Which pressure gives SrRuO3 (cubic perovskite) a density of 6.39 g/cm³ within 0.02 g/cm³? Calculations with PBE in VASP 6.6.1 answer this. No settings other than 0, 3, 6 and 12 GPa can be run.

We start at 0 GPa and obtain 6.26 g/cm³.
The search moves to 6 GPa, because the value is too low and pressure raises the density. The result there is 6.49 g/cm³.
A straight line through the last two results puts the target near 3.4 GPa. We run the nearest available setting, 3 GPa, and get 6.38 g/cm³.
That matches the target of 6.39 g/cm³ within the tolerance, and the search stops here.